Among 15 crystals of three elements, one with a maximum zone-centre phonon frequency without LO shift of 806.95 cm⁻¹, within 30.00 cm⁻¹, is sought. Calculations use MACE-MPA-0 in MACE, one candidate per run.

Mean atomic mass is already known for each candidate:

```
candidate  structure  mean atomic mass (u)
Li2PbO2         C2/c                    51
Mn5CdSe6        C2/m                    72
TaNbSb2         Imm2                   129
NbSi6C7          R3m                    25
In4Ni7Au       P-6m2                    89
Hf2AlSi2        Immm                    88
Hg2SbBr         P3m1                   151
GaAlAs2          R3m                    62
ZrSi4C5         P3m1                    26
SiSn3O8           P2                    43
VSiGe           Fdd2                    51
Mg2Zn3O5         R3m                    32
CaAlCd         P-62m                    60
TiNbCo6        P-6m2                    62
AlInSe3         C2/m                    76
```

For crystals of three elements, earlier results link a higher mean atomic mass to a lower maximum zone-centre phonon frequency without LO shift in most cases. This trend guides which candidate comes next.

First run: Hg2SbBr, giving 104.72 cm⁻¹. Li2PbO2 follows, chosen for its lower mean atomic mass of 51 u. Result: 744.14 cm⁻¹. A straight line through the last two results puts the target at a mean atomic mass of about 41 u. Closest among those left is SiSn3O8 (43 u), which gives 735.38 cm⁻¹. SiSn3O8 does not follow the rule of thumb. Its result moved away from the target, so mean atomic mass alone does not decide. To raise the value, Mg2Zn3O5 (mean atomic mass 32 u, so lower) is tried: 572.61 cm⁻¹. Mg2Zn3O5 shifted the value the wrong way. Mean atomic mass does not account for everything here. To raise the value, NbSi6C7 (mean atomic mass 25 u, so lower) is tried: 854.30 cm⁻¹. ZrSi4C5 follows, chosen for its higher mean atomic mass of 26 u. Result: 815.24 cm⁻¹. With this result inside the tolerance, this crystal is the answer. The search ends.